In search of the right pressure: the Fermi velocity of AlCuAg2 (P4/mmm)

Calculations with PBEsol, performed in VASP, are used to locate the pressure at which AlCuAg2 (P4/mmm) has a Fermi velocity of 11.127 ×10⁵ m/s, within 0.009 ×10⁵ m/s. Calculations are available only at the following settings: 0, 4, 8 and 16 GPa.

The search begins at 0 GPa, where the result is 11.026 ×10⁵ m/s.

The search began at the very edge of the available settings, and that first result fell short. The next step was therefore 8 GPa, and it produced 11.127 ×10⁵ m/s.

That meets the target: at 8 GPa, the value is 11.127 ×10⁵ m/s, and the search ends after two runs.